The aim is to find the biaxial strain in the (001) plane at which the mean nearest-neighbour distance of Zr2Ta3NbN3 (Cm) reaches 2.1864 Å, within 0.0005 Å. This is determined by calculations with PET-OMat-S in UPET. Calculations are available only at the following settings: 0, +0.5, +1 and +1.5 %.

A first calculation at 0 % gives 2.1825 Å.

It is known that stretching a crystal usually moves its atoms apart. As the value was too low, the search moved to +0.5 %, and the result was 2.1861 Å.

The result agrees with the target of 2.1864 Å within the tolerance, so no further runs were made.